### Tuning the bulk modulus of Mg2Ge (antifluorite) by share of Mg replaced by Ca

The study seeks the share of Mg replaced by Ca at which Mg2Ge (antifluorite) has a bulk modulus of 37.3 GPa, within 0.8 GPa. We run PET-OMAD-S in UPET to find it. Runs are available at 0, 12.5, 50, 75 and 100 % and at no other setting.

At 50 %, the first calculation yields 45.7 GPa. The result is too high. One point does not fix the direction, so we test 0 %, which yields 48.5 GPa. The value moves away from the target, so the next run lies on the other side, at 100 %, and yields 32.5 GPa. Drawing a straight line through the last two results places the target near 70 %. We take 75 %, the nearest setting we can use, and obtain 37.0 GPa. The value is close enough to the target, so the search concludes after four runs.